This entry searches 15 crystals of space group C2 for a band gap of 1.06 eV, allowing a deviation of 0.20 eV. Each candidate is calculated separately with LAK in VASP. All structures used here were first relaxed with PBEsol. The following table gives the mean atomic mass of every candidate, which is available beforehand:

| candidate | mean atomic mass (u) |
|---|---|
| TiGe2O6 | 32.1 |
| AlIn4As3N2 | 73.9 |
| Si5Ge6Sn | 57.9 |
| Si3GeO8 | 23.7 |
| BaLaBiCl8 | 69.9 |
| ScInSi2O7 | 29.8 |
| In3Cu5O4 | 60.5 |
| Si2SnO6 | 30.1 |
| TiTaSi2Ge2 | 71.7 |
| AlIn4As3P2 | 77.3 |
| LaYTa2O8 | 59.8 |
| Li4YSbO6 | 27.9 |
| Si6GeSnO16 | 25.7 |
| ZrHfTi4N6 | 45.4 |
| LuYSi2O7 | 39.3 |

Within crystals of space group C2, earlier calculations show that a smaller band gap mostly accompanies a higher mean atomic mass. Candidates are chosen with this in mind. Starting with Si2SnO6, one obtains a band gap of 4.10 eV. The value lies above the target. The search therefore turns to Si5Ge6Sn, whose mean atomic mass of 57.9 u is higher, and obtains 1.03 eV. Its value lies within the tolerance, and this crystal is accordingly the one that was sought. The search required two runs.